## Screening point defects in crystals that contain vanadium by change in volume per atom

Which of 10 point defects in crystals that contain vanadium has a change in volume per atom of 5.268 %, within 0.200 %? We calculate the change in volume per atom one candidate at a time with PBE+D3(BJ) in the unnamed plane-wave code.

Earlier calculations supply the distance to the site's neighbours for all candidates. We list them in the table below.

```
candidate  crystal structure                      defect  mean distance to neighbours (Å)
V2O5                    Pmmn                    12.5% Sn                           2.0469
VWO4                   P-6m2   F-doped, cell of 24 atoms                           2.1562
VMoTeS3                 P3m1  In-doped, cell of 24 atoms                           2.4800
VWSeS3                  P3m1  As-doped, cell of 24 atoms                           2.5565
VPtTe2Se2                 Pm   N-doped, cell of 24 atoms                           2.0830
V2TeSeS2                P3m1                      25% In                           2.9857
ScVSe2S2                P3m1  As-doped, cell of 24 atoms                           2.4951
VWS4                   P-6m2  Nb-doped, cell of 24 atoms                           2.4374
VMoS4                  P-6m2  Te-doped, cell of 24 atoms                           2.6988
VMo3S8                  Pmm2  Re-doped, cell of 24 atoms                           2.3878
```

For point defects in crystals that contain vanadium, earlier results link a larger distance to the site's neighbours mostly to a larger change in volume per atom. We pick candidates with this in mind. The search begins with As-doped VWSeS3 and obtains -1.007 %. That is too low, so we take a crystal with a larger distance to the site's neighbours: V2TeSeS2 with 25% In, with 2.9857 Å. It gives 5.392 %. With this the target 5.268 % is reached, and this crystal is our answer. The search uses two runs.